The aim is to find the thickness of a film with (10-10) faces giving ZnSe (wurtzite) an electron affinity of 3.595 eV, accurate to 0.030 eV. Each run is an HSE06@PBE calculation in GPAW. The crystal structures were relaxed beforehand with PBEsol. The set of possible runs is fixed: 3.4, 6.9, 10.3 and 13.8 Å.

At 13.8 Å, the first value obtained is 3.670 eV. The first setting tried sits at the edge of the range, and the result was too high. Only settings on one side are left to try. 6.9 Å comes next and yields 3.477 eV.

Between 6.9 Å and 13.8 Å the result crosses the target, so we run at 10.3 Å, which sits between the two. This yields 3.592 eV. That is within the tolerance, and the search is complete.